For 9 crystals of space group R3, a minimum direct gap of 0.999 eV is sought, within 0.100 eV. One candidate at a time is calculated, using PBE in CP2K 2026.2. Before these calculations, the structures had been relaxed with PBEsol.

The table below gives the known mean atomic mass of every candidate.

```
candidate	mean atomic mass (u)
MgHf2ZnO6	54.3
HfFe2PbO6	59.3
Li7NbO6	17.0
Na2HfMoO6	41.6
Li7VO6	14.0
Li7TaO6	23.3
ZrFe2PbO6	50.6
In3SbO6	56.2
TiWH2O6	33.0
```

Earlier results for crystals of space group R3 show that those with a higher mean atomic mass mostly have a smaller minimum direct gap. This is used to guide the choice. First, Li7VO6 is calculated. The result is 1.871 eV. Too high a value is found. Next comes Li7NbO6, whose mean atomic mass is higher, at 17.0 u. The result is 4.087 eV. The rule of thumb fails for Li7NbO6. Its result lies further from the target. The mean atomic mass alone is not enough. The search proceeds. To bring the result down, we choose a crystal with a higher mean atomic mass, MgHf2ZnO6 at 54.3 u, which gives 4.724 eV. The result for MgHf2ZnO6 moved away from the target. This goes against the rule of thumb. So the mean atomic mass is not all that counts. The search is continued. Being too high, the result leads to HfFe2PbO6, a candidate with a higher mean atomic mass of 59.3 u. Its calculation gives 1.053 eV. This crystal meets the requirement. The search is finished after four runs.